Using PBE calculations in VASP 6.6.1, one crystal at a time, we look among 13 crystals that contain arsenic for a density of 5.43 g/cm³, within 0.10 g/cm³. Before any calculation, the mean atomic mass of all candidates is known. It is listed below.

```
candidate	mean atomic mass (u)
AsSe4 (P-43m)	78
B2As3 (Cm)	49
TiGe2As2 (P6/mmm)	69
PtAs (zinc blende)	135
AlIn3As4 (P-43m)	84
BAs (I4/mmm)	43
B5As2 (Fd-3m)	29
PbAs (zinc blende)	141
BAs2 (P6/mmm)	54
SiAs4 (Pm-3m)	66
BAs3 (P4/mmm)	59
BiAs4Se (P4/mmm)	98
Al2As (P4mm)	43
```

The search is guided by a trend seen in earlier results for crystals that contain arsenic. In these, the ones with a higher mean atomic mass mostly have a higher density as well. For B2As3, our first candidate, the result is 5.15 g/cm³. That falls short, so we pick a candidate with a higher mean atomic mass, namely BAs2 (54 u), which yields 5.36 g/cm³. The result meets the condition, so this is the crystal sought, found after two runs.